Take ZrHf3O8 (Amm2). Which strain along [001] under uniaxial stress gives it a density of 9.469 g/cm³, to within 0.010 g/cm³? We'll find out by running PBEsol in Quantum ESPRESSO 7.5. Runs are possible at -2, -1, 0, +1 and +2 %. That's the full list.

Let's begin at 0 %. We get 9.543 g/cm³. The last value was too high. We know stretching a crystal usually lowers its density. That tells us the side to search. +1 % is next, and it gives 9.469 g/cm³. That is inside the tolerance. We end the search after two runs.